Screening crystals of space group I-4m2 for a given longitudinal speed of sound

Search over 14 crystals of space group I-4m2 for a longitudinal speed of sound of 5.00 km/s, within 0.10 km/s. Method: SevenNet-0. Program: SevenNet. One candidate per run. The volume per atom of each candidate is known from earlier calculations. The table lists them.

| candidate | volume per atom (Å³) |
|---|---|
| Be4CdS5 | 16.4 |
| GaIn2As2P | 26.4 |
| Hg3Se2S | 29.6 |
| NbSi2BiO8 | 12.0 |
| Al3SbAs2 | 25.5 |
| YTaSiGeO8 | 11.8 |
| NaAgPdH4 | 11.3 |
| La2Ti3MnO10 | 12.9 |
| YScP2O8 | 11.6 |
| TaNbB2O8 | 9.2 |
| ZrSiGeSnO8 | 11.7 |
| Al3As2P | 22.5 |
| Cu4SiGeO8 | 11.3 |
| AlIn2As2P | 26.3 |

For crystals of space group I-4m2, earlier results indicate that the longitudinal speed of sound is mostly lower where the volume per atom is larger. The search uses this to decide which candidate to try.

First candidate: ZrSiGeSnO8, with 7.51 km/s. Too high. Next is a crystal with a larger volume per atom, Al3SbAs2 at 25.5 Å³. Result: 4.93 km/s. With 4.93 km/s, Al3SbAs2 is close enough to 5.00 km/s. The search ends after two runs.